An effective hole mass of 1.41 mₑ, within 0.05 mₑ, is wanted from one of 11 crystals that contain aluminium. Calculations with PBEsol in GPAW 26.7.0 test the candidates one after another. Each candidate's minimum direct gap, taken from earlier calculations:

| candidate | minimum direct gap (eV) |
|---|---|
| YScAl2O6 (Fm-3m) | 1.7 |
| Al2Ga2SbAs3 (Amm2) | 0.3 |
| CaAlSbO (P6_3mc) | 1.3 |
| Al4Sb3As (I-42m) | 1.0 |
| ScAlIn2N4 (P2/m) | 1.5 |
| AlGaCu2Te2Se2 (C2) | 0.4 |
| Mg2AlCuS4 (I-42m) | 2.0 |
| Sc3Al3In2N8 (C2/m) | 1.6 |
| Al5InAs3P3 (P1) | 1.5 |
| Zn2Al3InO8 (Cm) | 2.2 |
| Al2S3 (Cc) | 2.8 |

In crystals that contain aluminium, a larger minimum direct gap tends to come with a larger effective hole mass. Earlier results show this, and it steers the next pick.

1. The first calculation, for YScAl2O6, gives an effective hole mass of 0.67 mₑ.
2. Since the value is too low, the next candidate has a larger minimum direct gap. That is Al2S3, with 2.8 eV. Its result is 1.38 mₑ.

So this crystal is the one. The search took two runs.